We search for the pressure that brings the minimum direct gap of Mg3ZnCd4Te8 (I-4m2) to 1.29 eV. The tolerance is 0.01 eV. All runs use PBEsol in VASP 6.6.1. Runs are possible only at 0, 0.5, 1 and 1.5 GPa.

A run at 0 GPa comes first. It gives 1.18 eV. The first run sat at the edge of the available settings. Its value came out too low. All remaining candidates lie on one side, and 1 GPa is next. It yields 1.26 eV. A linear estimate from the last two runs points to about 1.38 GPa. We run at 1.5 GPa, the closest setting available. The result is 1.29 eV. The tolerance is met, so the search ends. It took three runs in total.